Target: mean nearest-neighbour distance of TiNbMo4 (P2/m) at 2.7013 Å ± 0.0010 Å. Variable: pressure. Method r2SCAN, program VASP. Runs are available only at 0, 1.5, 3 and 6 GPa.

The first calculation, at 6 GPa, gives 2.6852 Å. Value so far is too low. Since pressure usually brings the atoms closer together, the next setting is 3 GPa, which gives 2.6960 Å. Estimate by straight line: 1.5 GPa. Next run at 1.5 GPa: 2.7016 Å. That meets the tolerance. No further runs needed.